Strain along [100] under uniaxial stress required for a target mean nearest-neighbour distance in Si3Ge (Fmm2)

At which strain along [100] under uniaxial stress does the mean nearest-neighbour distance of Si3Ge (Fmm2) come to 2.355 Å, within 0.001 Å? Calculations with r2SCAN in VASP 6.6.1 are used to answer this. The available settings are limited to -1, 0, +1 and +2 %.

Starting at 0 %, the result is 2.362 Å.

The value so far is too high. Since stretching a crystal usually moves its atoms apart, the next setting is -1 %, which gives 2.355 Å.

The value falls inside the tolerance, which ends the search.